Locating a prescribed band gap within crystals that contain silicon

The aim is to find, among 12 crystals that contain silicon, one with a band gap of 1.392 eV, within 0.200 eV. Candidates are calculated one after the other with HSE06@PBE in GPAW. The geometries had been relaxed with PBEsol before the present calculations.

For each candidate, the mean atomic mass is known in advance. The table lists it.

\begin{tabular}{lr}
\hline
candidate & mean atomic mass (u) \\
\hline
Zr2SiGeO8 (Pm) & 34.26 \\
Zn4SiS6 (Cc) & 43.81 \\
Si3PbO8 (C2) & 34.95 \\
Si3PbC4 (Cm) & 42.44 \\
Si2GeC (I2\_12\_12\_1) & 35.20 \\
CdAg2SiSe4 (Aem2) & 84.01 \\
MgSiO3 (Imm2) & 20.08 \\
Si3CO8 (C2) & 18.69 \\
SiSn3O8 (P2) & 42.68 \\
SnSiO4 (I4\_1/amd) & 35.13 \\
Zr2SiGeO8 (C2) & 34.26 \\
SiSnC2O8 (Imm2) & 24.90 \\
\hline
\end{tabular}

Previous results on crystals that contain silicon indicate that the band gap is mostly smaller when the mean atomic mass is higher. This trend directs the search.

The first candidate is Zn4SiS6. Its band gap comes out as 2.739 eV.

The result exceeds the target. Next comes CdAg2SiSe4, whose mean atomic mass is higher at 84.01 u. Result: 1.367 eV.

With this result inside the tolerance, the crystal is identified and the search is complete after two runs.